Aim: to find the pressure at which the elastic constant C13 of HfO2 (P4_2/nmc) reaches 89 GPa, within 1 GPa. Method: PBEsol calculations in VASP 6.6.1. Only the settings 0, 2.5, 5 and 7.5 GPa are available for the calculations.

Starting at 0 GPa, the calculation yields 71 GPa.

Since the result at the extreme setting was already too low, the search continues on the one remaining side with 5 GPa, which gives 89 GPa.

With this result inside the tolerance, the search is concluded.